Calculations with UPET, using PET-OMAD-S, are employed to determine the pressure at which the elastic constant C12 of MoP (WC type) equals 158 GPa to within 2 GPa. Calculations are, however, available only at 0, 2, 4, 6 and 8 GPa, so the answer must be drawn from these settings alone.

The calculation at 0 GPa returns 126 GPa.

2 GPa is taken next, because the first run, made at the outermost setting, returned a value that was too low and so left only one direction open. The value at 2 GPa is 134 GPa.

A straight line through the last two runs reaches the target at about 8.0 GPa. The nearest available setting is 8 GPa, which gives 158 GPa.

The target of 158 GPa is thereby met to within the tolerance, and the search stops here.